The question in this section is which of 10 films that contain titanium has a density of states near the Fermi level of 1.25 states/eV per atom, to within 0.05 states/eV per atom. The density of states near the Fermi level was calculated one candidate at a time with PBE in VASP 6.6.1. Values of the mean nearest-neighbour distance from earlier calculations are available for all the candidates and are listed in the table.

```json
[
  {"candidate": "TiTaSi4(010)", "crystal structure": "Amm2", "film": "7.1 Å", "mean nearest-neighbour distance (Å)": 2.477},
  {"candidate": "Ti2O3(0001)", "crystal structure": "R-3c", "film": "7.0 Å", "mean nearest-neighbour distance (Å)": 1.928},
  {"candidate": "TiNb(100)", "crystal structure": "Cmmm", "film": "9.8 Å", "mean nearest-neighbour distance (Å)": 2.756},
  {"candidate": "HfTiC(100)", "crystal structure": "Cmmm", "film": "10.6 Å", "mean nearest-neighbour distance (Å)": 2.162},
  {"candidate": "TiPt(100)", "crystal structure": "Pmma", "film": "6.9 Å", "mean nearest-neighbour distance (Å)": 2.688},
  {"candidate": "HfTi3N4(010)", "crystal structure": "C2/m", "film": "7.7 Å", "mean nearest-neighbour distance (Å)": 2.038},
  {"candidate": "LiTiO2(110)", "crystal structure": "P4/mmm", "film": "6.3 Å", "mean nearest-neighbour distance (Å)": 1.985},
  {"candidate": "HfTiN(010)", "crystal structure": "Cmmm", "film": "11.3 Å", "mean nearest-neighbour distance (Å)": 2.135},
  {"candidate": "TiTaC2(110)", "crystal structure": "P4/mmm", "film": "11.0 Å", "mean nearest-neighbour distance (Å)": 2.132},
  {"candidate": "Ti2Cd(110)", "crystal structure": "I4/mmm", "film": "6.1 Å", "mean nearest-neighbour distance (Å)": 2.812}
]
```

For films that contain titanium, earlier results suggest that a larger mean nearest-neighbour distance usually goes with a higher density of states near the Fermi level. This trend helped to decide which candidate to try next.

The first candidate is HfTi3N4(010), and its density of states near the Fermi level comes out as 0.57 states/eV per atom. The result falls short of the target, so TiTaSi4(010) was chosen for its larger mean nearest-neighbour distance (2.477 Å). It gives 0.46 states/eV per atom. Contrary to the rule of thumb, TiTaSi4(010) is further from the target, so other factors besides the mean nearest-neighbour distance must play a part. The search continues. Since the result is too low, I moved to Ti2Cd(110), whose mean nearest-neighbour distance is larger at 2.812 Å, and this gives 1.84 states/eV per atom. A linear estimate based on the last two results suggests a mean nearest-neighbour distance of about 2.669 Å. Of the remaining crystals, TiPt(100) (2.688 Å) lies nearest to this, and its result is 1.25 states/eV per atom. The result is within the tolerance of the target, which means this is the crystal being looked for. The search took four runs.